We look for a formation energy of -0.21 eV/atom, within 0.02 eV/atom, among 11 crystals of space group Cc that contain phosphorus. The candidates are calculated one after the other with PBEsol, run in the unnamed plane-wave code. The volume per atom of each candidate has been calculated before. These results are collected below.

```
candidate   volume per atom (Å³)
CdPbAsP                   27.919
ZnSnAsP                   23.593
AlGaInAs2P                23.478
GaIn2AsP2                 24.322
Ga2InAsP2                 22.528
In3AsP2                   26.277
Ga3AsP2                   20.904
CdSnAsP                   26.449
MnFeP2                    11.179
Al3AsP2                   21.213
SiGe5P8                   20.806
```

In earlier results for crystals of space group Cc that contain phosphorus, crystals with a larger volume per atom mostly show a higher formation energy. The choice of candidate follows this trend.

First in line is CdSnAsP. The calculated formation energy is -0.09 eV/atom.

The value is above the target. We therefore choose GaIn2AsP2, which has a smaller volume per atom of 24.322 Å³, and obtain -0.25 eV/atom.

The value is below the target. We therefore choose In3AsP2, which has a larger volume per atom of 26.277 Å³, and obtain -0.20 eV/atom.

That value is near enough to the target, and we stop here with this crystal.